At which strain along [001] under uniaxial stress does ZrHf3C2N2 (Pm) reach a volume per atom of 11.962 Å³, within 0.007 Å³? Runs with PBEsol in VASP answer this. Runs are possible only at -0.5, 0, +0.5 and +1 %.

Run 1: +0.5 %, result 11.949 Å³. As stretching a crystal usually gives it more volume, a value that is too low calls for a step toward +1 %. That run gives 11.982 Å³. +0.5 % and +1 % are adjacent settings whose results enclose 11.962 Å³. Neither is within tolerance, so the search stops without a match. +0.5 % is nearer, at 11.949 Å³. By linear interpolation the target would be reached at about +0.70 %.